**MgZnSe2 (R3m): reaching a target minimum direct gap by varying the thickness of a film with (11-20) faces**

This entry searches for the thickness of a film with (11-20) faces at which MgZnSe2 (R3m) has a minimum direct gap of 2.270 eV, within 0.004 eV. All runs use PBEsol in Quantum ESPRESSO. Runs are available only at 6.1, 8.2, 10.2 and 12.2 Å.

At 8.2 Å, the first run gives 2.259 eV.
Too low. A second run at 12.2 Å shows which way to go. It gives 2.076 eV.
The last step went the wrong way. The next run is at 6.1 Å, on the other side. It gives 2.268 eV.
This meets the target of 2.270 eV. No further runs.